This section determines the biaxial strain in the (001) plane at which GaIn2As3 (I-4m2) attains a mean nearest-neighbour distance of 2.5807 Å, within 0.0030 Å, using PBEsol calculations carried out in GPAW. Calculations are available at -3, -1.5, 0, +1.5 and +3 % and at no other settings.

At 0 %, the starting point, the result is 2.5568 Å. So far the result is too low. It is known that stretching a crystal usually moves its atoms apart, and this points the search toward +1.5 %. The value there is 2.5695 Å.

Fitting a straight line to the last two runs gives an estimate of about +2.8 % for the target. With +3 % as the nearest available setting, the result is 2.5825 Å. Since this falls within the tolerance, the search is complete.